At which biaxial strain in the (001) plane does BaZr2PbO6 (Amm2) attain a mean nearest-neighbour distance of 2.2062 Å, within 0.0020 Å? The question was addressed by a series of MACE-MPA-0+D3(BJ) calculations in MACE. Of all conceivable settings, runs are possible only at 0, +1.5, +3 and +4.5 %.

The first run, at 0 %, gave 2.1855 Å.

It is known that stretching a crystal usually moves its atoms apart. Because the current value is too low, +1.5 % was chosen next, and it yielded 2.1982 Å.

From a straight line through the last two points, the target is expected at approximately +2.4 %, so the nearest available setting, +3 %, was used next, giving 2.2075 Å.

This is within the tolerance of the target, and the search was ended after three runs.